Our question: at what strain along [11-20] under uniaxial stress does the uniaxial stress of Si2Ge5C (P3m1) reach -2.7 GPa, within 0.3 GPa? We answer it with MACE-MPA-0 calculations in MACE. Our choice is limited to -3, -1.5, +1.5 and +3 %. Any other setting is outside what we can compute.

Run one, at +1.5 %, gives 1.5 GPa.

We are too high at the moment. Recall that more stretching needs more tensile stress. This points us to -1.5 %, which gives -1.5 GPa.

A linear estimate from the last two runs puts the target near -2.7 %. We take the closest setting we have, -3 %. The result is -2.9 GPa.

The result lies within the tolerance. The search is over after three runs.